# Which pressure gives the wanted minimum direct gap for PbTiO3 (P4mm)

At which pressure does the minimum direct gap of PbTiO3 (P4mm) equal 1.698 eV, within 0.030 eV? Calculations with PBEsol in Quantum ESPRESSO settle it. Only 0, 4, 8 and 12 GPa can be used. Other settings are not available for runs.

The opening run uses 0 GPa. It yields 2.222 eV. No setting lies past the one used first. That first value was too high. The search can therefore move in one direction only. It moves to 8 GPa, which gives 1.682 eV. That is close enough to 1.698 eV. No further runs are needed.